This page records a search for the strain along [110] under uniaxial stress at which the volume per atom of Sc2AlGaN4 (I-4) comes to 12.534 Å³, with a tolerance of 0.008 Å³. All runs use r2SCAN in the unnamed plane-wave code. The set of possible runs is fixed: -3, -1.5, 0, +1.5 and +3 %.

The first run, at 0 %, gives 12.583 Å³. So far the result is too high, and we know that stretching a crystal usually gives it more volume. That points to −1.5 % as the next setting. It gives 12.531 Å³.

That is within the tolerance, and the search is complete. Interpolated between the runs, the setting for exactly 12.534 Å³ is about −1.41 %.